**Looking for the right ionisation energy among films with (010) faces**

Which of 10 films with (010) faces has an ionisation energy of 4.85 eV, within 0.09 eV? We calculate the ionisation energy with PBE in GPAW, one candidate at a time.

We start from the band gap of each candidate, which earlier calculations provide. The values are collected below.

```
candidate	crystal structure	film	band gap (eV)
LiInSe2(010)	Pna2_1	12.8 Å	1.784
GaIn5As6(010)	Cm	19.5 Å	0.272
Si2Sn(010)	Imm2	6.2 Å, H-capped	1.096
BaS2(010)	C2/c	9.6 Å	1.702
HfTiS4(010)	Pc	17.9 Å	0.488
MgZnF4(010)	Cmmm	13.5 Å	3.942
ZrWN2O2(010)	Pc	10.2 Å	2.105
AlGa2As3(010)	Imm2	6.1 Å	0.380
ZrHfSe4(010)	P2_1/m	7.9 Å	0.781
Ga2S3(010)	Cc	6.6 Å	1.968
```

For films with (010) faces, a larger band gap mostly goes with a higher ionisation energy, according to earlier results. This helps us decide which candidate to try.

Starting with HfTiS4(010), we get an ionisation energy of 5.92 eV.

We need a lower result, which points to a smaller band gap. GaIn5As6(010), with 0.272 eV, gives 4.79 eV.

That meets the target of 4.85 eV within the tolerance, so this is the crystal we wanted.